**Screening crystals of two elements by elastic constant C11**

Which of 10 crystals of two elements has an elastic constant C11 of 79.14 GPa, within 10.00 GPa? I calculate the elastic constant C11 with MACE-MPA-0 in MACE, one candidate at a time. The volume per atom of each candidate is known from earlier calculations and is listed below.

```
candidate   structure  volume per atom (Å³)
Hg4Pd5         I4/mmm                18.144
NiRu           P4/mmm                12.459
CuRu             R-3m                13.161
FeAg3           Fm-3m                16.850
Ta8C5            R-3m                12.995
ZnCl2           I-42d                29.706
AcLa7           Fm-3m                37.899
V7Co           I4/mmm                12.964
ZrRu        CsCl type                17.603
MgGa3      Cu3Au type                18.692
```

I chose candidates with this in mind: among crystals of two elements, earlier results show that the elastic constant C11 is mostly lower where the volume per atom is larger.

I start with ZnCl2, whose elastic constant C11 comes out at 13.00 GPa.

The result is too low. I move to a smaller volume per atom and try MgGa3 (18.692 Å³), which gives 60.50 GPa.

The last two results, joined by a straight line, suggest a volume per atom of about 14.370 Å³. I take CuRu (13.161 Å³) as the nearest candidate left and get 354.66 GPa.

A straight line through the last two results puts the target at a volume per atom of about 18.342 Å³. Of the remaining candidates, Hg4Pd5 comes nearest (18.144 Å³), and it gives 126.37 GPa.

I am ending the search without a match. From the results so far and the rule that guided the search, the crystal I want should have a volume per atom between 18.144 Å³ and 18.692 Å³, but none of the untried candidates falls in that range. The closest result was that of MgGa3, at 60.50 GPa.